The longitudinal speed of sound of crystals of space group P3m1 and the choice of a candidate

Which of 11 crystals of space group P3m1 has a longitudinal speed of sound of 4.57 km/s, within 0.10 km/s? The longitudinal speed of sound is calculated with PET-OMat-S in UPET 0.3.1 for one candidate at a time. From earlier calculations, the mean nearest-neighbour distances of the candidates are as follows.

| candidate | mean nearest-neighbour distance (Å) |
|---|---|
| ZrHfVN3 | 2.187 |
| NiPdTeSe | 2.614 |
| MnRhBiAs | 2.600 |
| HfMoC | 2.182 |
| AlGa2SbAs2 | 2.518 |
| HfWCN | 2.218 |
| In3As2P | 2.629 |
| MgCd5Se4S2 | 2.615 |
| ZrTaCN | 2.274 |
| MgSiN2 | 1.795 |
| Co5Ni4Pt | 2.467 |

Among crystals of space group P3m1, a larger mean nearest-neighbour distance has mostly gone together with a lower longitudinal speed of sound in earlier results, and the choice of candidates follows this trend. The calculation for the first candidate, HfWCN, yields 6.26 km/s. Too high a result calls for a larger mean nearest-neighbour distance. The choice falls on Co5Ni4Pt, whose mean nearest-neighbour distance is 2.467 Å, and it gives 5.49 km/s. Since the value is too high, NiPdTeSe is chosen next for its larger mean nearest-neighbour distance of 2.614 Å. It yields 3.86 km/s. By a linear estimate, a mean nearest-neighbour distance of about 2.550 Å should meet the target. Among the remaining crystals, AlGa2SbAs2 lies nearest with 2.518 Å. Its result is 4.60 km/s. The result agrees with 4.57 km/s within the tolerance, which identifies this crystal as the one sought.